We look for a crystal among 13 crystals that contain nickel with a transverse speed of sound of 1.22 km/s, to within 0.07 km/s. Each run covers one candidate, with PET-OMat-S in UPET. The table lists the volume per atom of each candidate as obtained in earlier calculations.

| candidate | structure | volume per atom (Å³) |
|---|---|---|
| Al4NiCuIr2 | Cmmm | 13.215 |
| NiRu3Si8 | Cmmm | 14.843 |
| Fe5Ni2Pt3 | P4/mmm | 12.572 |
| CoNiB | Aem2 | 8.676 |
| CoNiRu2 | P3m1 | 12.530 |
| Al5NiPt | R3m | 14.947 |
| NiPtMo | Imm2 | 13.914 |
| Ni2Sn | P6_3/mmc | 13.988 |
| Ni3Si | Cu3Au type | 10.718 |
| MnNi6Pt5 | P4/mmm | 13.123 |
| CoNiPt2 | I-4m2 | 13.410 |
| V2CoNiSi2 | R3m | 13.397 |
| In6NiCu2Ag3Au3 | R3 | 19.979 |

In earlier results for crystals that contain nickel, the transverse speed of sound is mostly lower where the volume per atom is larger. This is used to pick candidates.

1. Starting with Ni2Sn, we obtain a transverse speed of sound of 2.05 km/s.
2. Since the value is too high, we pick NiRu3Si8, whose volume per atom is larger at 14.843 Å³. The result is 2.91 km/s.
3. The result for NiRu3Si8 runs against the rule of thumb, showing that volume per atom is not the only factor. We continue. Since the value is too high, we pick In6NiCu2Ag3Au3, whose volume per atom is larger at 19.979 Å³. The result is 1.25 km/s.

In6NiCu2Ag3Au3 gives 1.25 km/s, which meets the target of 1.22 km/s. Total: three runs.